At which pressure does the mean nearest-neighbour distance of KClO4 (F-43m) reach 1.7158 Å, within 0.0020 Å? SevenNet-0+D3(BJ) calculations in SevenNet are used to find out. Runs are restricted to 0, 1.5, 3 and 4.5 GPa, with no intermediate settings possible.

At 0 GPa, the first calculation yields 1.7413 Å. Because pressure usually brings the atoms closer together, a value that is too high points to 3 GPa as the next setting. That run gives 1.7154 Å. This is within the tolerance, so the search ends after two runs. Exactly 1.7158 Å would lie at about 2.95 GPa, interpolated between the runs.